Looking through crystals of three elements for a given band gap

Of 11 crystals of three elements, I want the one whose band gap is 2.07 eV, within 0.08 eV. Calculations with B3PW91 in VASP are done for one candidate at a time. These calculations start from structures relaxed earlier with r2SCAN+D3(BJ).

The mean atomic mass of each candidate is already known and is listed below.

| candidate | mean atomic mass (u) |
|---|---|
| WSeS (Cm) | 98 |
| SiTeS (Ima2) | 63 |
| BiAsTe3 (C2/m) | 133 |
| SnSeS (Pc) | 77 |
| SbAsTe3 (C2/m) | 116 |
| GeSeS (Pc) | 61 |
| Si4TeS7 (P1) | 39 |
| Si2Te3S (P1) | 79 |
| ZrHf4S10 (C2/m) | 75 |
| AlGeTe3 (P-31m) | 96 |
| AlSnTe3 (P-31m) | 106 |

Earlier results for crystals of three elements show that those with a higher mean atomic mass mostly have a smaller band gap. This guides the choice of the next candidate.

I start with SnSeS, which gives 2.66 eV. That is too high, so the next candidate should have a higher mean atomic mass: AlGeTe3, with 96 u. It gives 2.07 eV. That matches the target of 2.07 eV, and the search stops after two runs.